For GeO2 (rutile), the electron affinity should be 6.20 eV, within 0.02 eV. Which thickness of a film with (100) faces gives this? PBEsol calculations in VASP 6.6.1 are used to find out. The available settings are 4.4, 6.6, 8.9 and 11.1 Å, and no others.

The calculation at 11.1 Å comes first. It gives 6.29 eV.

The first value was too high, and it came from an end setting. Only one direction is open. The next run uses 8.9 Å and gives 6.21 eV. The value lies within the tolerance, so we stop.